The aim was to find the thickness of a hydrogen-capped film with (10-10) faces that brings the electron affinity of SiC (wurtzite) to 2.5 eV, within a tolerance of 0.1 eV, on the basis of PBEsol calculations carried out in CP2K 2026.2. All calculations were carried out on structures that had been relaxed beforehand using LDA. Runs can be carried out only at 5.3, 8, 10.6 and 13.3 Å, with no intermediate settings.

A first calculation at 5.3 Å gives a value of 1.7 eV.

With the first run placed at one end of the range of settings and its result too low, all remaining candidates lie on a single side. Among them, 10.6 Å comes next, and it gives 2.3 eV.

The value approaches the target but does not yet reach it. Going further, to 13.3 Å, gives 2.5 eV.

The value is within the tolerance, which ends the search.